Among 10 sheets that contain hafnium, which one has a work function of 4.950 eV, within 0.030 eV? PBE calculations in GPAW are run for one candidate at a time. Known mean nearest-neighbour distance, taken from earlier calculations, per candidate:

```
candidate,mean nearest-neighbour distance (Å)
HfTiSe4,2.60
Zr2Hf2Te3SeS4,2.65
ZrHf3Te4Se4,2.75
HfTiPTe2,2.66
ZrHfP2Br2,2.62
HfMoTe2Se2,2.67
HfTaSe2S2,2.54
ZrHfTa2Se8,2.63
Hf2VSe6,2.61
HfTiSe2S2,2.52
```

For sheets that contain hafnium, earlier results indicate that the work function is mostly smaller where the mean nearest-neighbour distance is larger. The search uses this to decide which candidate to try.

HfTiSe2S2 is calculated first. It gives 5.529 eV.

The result is above the target. HfTiPTe2 has a larger mean nearest-neighbour distance (2.66 Å) and is tried next. It gives 4.929 eV.

This crystal meets the target. Done.